The aim is to find the share of Co replaced by Pt at which the lattice parameter c of CoNiPd2 (R3m) reaches 51.0449 Å, to within 0.1000 Å. This is answered with MACE-MPA-0 calculations in MACE 0.3.16. The available runs are restricted to 0, 25, 50, 75 and 100 %.

The first run, at 75 %, gives 52.5969 Å. This is above the target, and a single run does not show which way to move, so a second run is made at 100 %. It gives 53.0338 Å. Reversing direction after a step the wrong way, a run at 50 % gives 52.1416 Å. Still short of the target, though heading the right way, so the next run goes on to 25 %. The result is 51.6249 Å. The last step went the right way but not far enough, so the next run is at 0 %, further on. It gives 51.0902 Å. The result is within tolerance, which concludes the search.

For reference, the runs are summarised below in the sequence in which they were made.

| share replaced (%) | c (Å) |
|---|---|
| 75 | 52.5969 |
| 100 | 53.0338 |
| 50 | 52.1416 |
| 25 | 51.6249 |
| 0 | 51.0902 |